This section seeks, among 8 crystals of space group Pmmn, a crystal whose band gap equals 2.2 eV to within 0.1 eV, with each candidate calculated in turn using PBEsol as implemented in ABINIT 10.8.3. Previous calculations supply the formation energy of all candidates considered here, which are listed in the following table.

| candidate | formation energy (eV/atom) |
|---|---|
| OsB2 | -0.2349 |
| Nb2O5 | -2.7066 |
| NaCoO2 | -1.2124 |
| Sr2CaWO6 | -2.8327 |
| ScZrN2 | -2.0895 |
| AlNi | -0.6107 |
| Ta2S5 | -0.6933 |
| Ta2Se5 | -0.3778 |

Previous results for crystals of space group Pmmn suggest an opposing trend: where the formation energy is higher, the band gap is mostly smaller, and the search draws on this.

For the first candidate, OsB2, the result is 0.0 eV. With the value too low, the next choice is ScZrN2, which has a lower formation energy of -2.0895 eV/atom and gives 0.0 eV. Since this is too low, a crystal with a lower formation energy is taken next: Sr2CaWO6, with a formation energy of -2.8327 eV/atom, which gives 2.8 eV. A linear estimate based on the last two results suggests a formation energy of about -2.6734 eV/atom. Of the remaining crystals, Nb2O5 (-2.7066 eV/atom) lies nearest to this, and its result is 2.2 eV. This is accordingly the crystal that the search set out to find.